Among 11 crystals of space group P3m1, a crystal is sought whose longitudinal speed of sound equals 5.18 km/s to within 0.10 km/s. Candidates are calculated one after the other with SevenNet-l3i5 in SevenNet 0.13.0. Earlier calculations provide the volume per atom for each candidate, as given in the following table.

```
candidate    volume per atom (Å³)
Mg4SiGeO8                   11.09
Zn3TeSeS                    24.45
Ti2NbP2C                    13.78
CoCuAgIr                    13.96
TiNb2CN2                    10.70
ScGaN2                      13.21
AlB2As3                     16.40
HfWC                        14.16
HfTi4CrN6                    9.81
Ti3Nb3Si2C4                 12.66
Al3Ga3SbAs5                 24.83
```

In earlier results for crystals of space group P3m1, the volume per atom and the longitudinal speed of sound mostly move in opposite directions: a larger volume per atom goes with a lower longitudinal speed of sound. This is used to select candidates. Starting with Mg4SiGeO8, the calculation gives a longitudinal speed of sound of 7.41 km/s. This is too high, so a crystal with a larger volume per atom is taken next: AlB2As3, whose volume per atom is 16.40 Å³. It gives 5.15 km/s. This crystal is the one looked for, and no further candidates need to be examined.